Question: at which thickness of a film with (10-10) faces does the band gap of InSb (wurtzite) reach 0.629 eV, within 0.030 eV? Calculations with LDA in VASP 6.6.1 answer it. Runs can be made only at 3.9, 7.9, 11.8 and 15.7 Å. Settings in between cannot be run.

The first run is at 3.9 Å. It gives 1.107 eV. A value that is too high at an end setting leaves one direction open. The search takes that direction. 7.9 Å gives 0.627 eV. This lies within the tolerance. The search ends.